**Determination of the strain along [1-100] under uniaxial stress that sets the mean nearest-neighbour distance of WMoC (P3m1)**

To find the strain along [1-100] under uniaxial stress giving WMoC (P3m1) a mean nearest-neighbour distance of 2.086 Å (tolerance 0.001 Å), a series of PBEsol calculations was run in GPAW. Settings other than -4.5, -3, -1.5 and 0 % cannot be run.

A first calculation at 0 % yields 2.105 Å. So far the value is too high. It is known that stretching a crystal usually moves its atoms apart. The next setting is therefore −3 %, which gives 2.086 Å. At −3 %, the value of 2.086 Å meets the target. No further runs are needed.